The aim here is to find the share of I replaced by Cl at which KI (rock salt) has a density of 2.935 g/cm³, give or take 0.060 g/cm³, using calculations with PBE+D3(BJ) in ABINIT. The choice is limited, as the calculations can be carried out only at 0, 25, 50, 75 and 100 %.

A first calculation at 50 % comes out at 2.642 g/cm³. This is below the target, but one run alone cannot say in which direction to move. A second run at 100 % gives 2.000 g/cm³. The linear estimate from the two latest runs is about 27 %. Running at 25 %, the nearest possible setting, gives 2.918 g/cm³. That lies within the tolerance, and no further runs are needed.